Which of 14 crystals of space group P4/mmm reaches an elastic constant C13 of 77.2 GPa, within 5.0 GPa, is settled by calculation. With MACE-MPA-0 in MACE 0.3.16, the candidates are treated one at a time. The following table gives, for each candidate, the formation energy obtained in earlier calculations.

```
candidate	formation energy (eV/atom)
ZnPt5Si	-0.5099
ScPtSn2	-0.5684
K2TaNbO6	-2.7037
Zr4Cu3Ir	-0.3110
BaSrTaSnO6	-2.6925
BaZr2PbO6	-2.9593
Ba2TaGaO6	-2.8227
LiHgO	-0.9236
Ca3GaN3	-0.7391
Al2CuRu3	-0.2787
Co2NiAg	0.3427
FePt2Mo	-0.2808
Ti2AlGa	-0.4518
AlFeCo2	-0.3142
```

Among crystals of space group P4/mmm, a higher formation energy has mostly gone together with a higher elastic constant C13 in earlier results, and the search makes use of this.

1. The first candidate is Ca3GaN3, whose elastic constant C13 comes out as 43.3 GPa.
2. To bring the value up, we move to a higher formation energy and take Co2NiAg, at 0.3427 eV/atom. The calculation gives 128.7 GPa.
3. By a linear estimate the target should lie at a formation energy of about −0.3097 eV/atom. No remaining candidate is closer than Zr4Cu3Ir, at −0.3110 eV/atom, and its result is 105.0 GPa.
4. This is too high, so the next candidate should have a lower formation energy: ScPtSn2, with a formation energy of −0.5684 eV/atom. It gives 75.2 GPa.

Its result lies within the tolerance of the target, so this is the crystal sought, found after four runs.